We want the density of MoS2 (P6_3/mmc) to be 5.23 g/cm³, within 0.01 g/cm³, and vary the biaxial strain in the (11-20) plane to get there. The calculations use PBE+D3(BJ) in VASP. The available settings are -1, 0, +1 and +2 %. Runs at other values are not possible.

Starting at 0 %, the value comes out as 5.13 g/cm³. Current value: too low. Because stretching a crystal usually lowers its density, the search moves toward -1 %. Result: 5.22 g/cm³. That is close enough to the target 5.23 g/cm³, and the search ends after two runs.